Searching crystals that contain arsenic for a given maximum zone-centre phonon frequency without LO shift

Here we have 14 crystals that contain arsenic, and we want the one whose maximum zone-centre phonon frequency without LO shift is 350 cm⁻¹, within 10 cm⁻¹. We'll compute maximum zone-centre phonon frequency without LO shift candidate by candidate with PBEsol in GPAW 26.7.0. Let's start from what we have: the bulk modulus of every candidate, known from earlier calculations.

| candidate | structure | bulk modulus (GPa) |
|---|---|---|
| RbSn2AsBr2 | P-6m2 | 31.12 |
| In3AsP2 | I-4m2 | 64.14 |
| Ga2SbAs | Pmn2_1 | 59.26 |
| Al4Sb2AsP | P3m1 | 63.66 |
| Ga2InAs3 | I-4m2 | 64.10 |
| Al8SbAs7 | Pmm2 | 69.45 |
| AlIn4As3P2 | C2 | 64.46 |
| Al4Sb3As | I-42m | 58.15 |
| Al4AsP3 | I-42m | 83.98 |
| Al3BSb2As2 | Amm2 | 66.70 |
| AlIn2As2P | Imm2 | 65.64 |
| Al3AsPN | P3m1 | 94.37 |
| Al2InAs2N | I-4m2 | 86.02 |
| In5Sb2As3 | Imm2 | 50.81 |

In crystals that contain arsenic, the trend from earlier results is that the maximum zone-centre phonon frequency without LO shift is mostly higher where the bulk modulus is higher. We'll let that guide the choice. We begin with Al4Sb2AsP and get a maximum zone-centre phonon frequency without LO shift of 420 cm⁻¹. The value being too high, the search turns to Al4Sb3As, which has a lower bulk modulus (58.15 GPa). Its calculated value is 348 cm⁻¹. So the search stops here: this crystal is the one, found after two runs.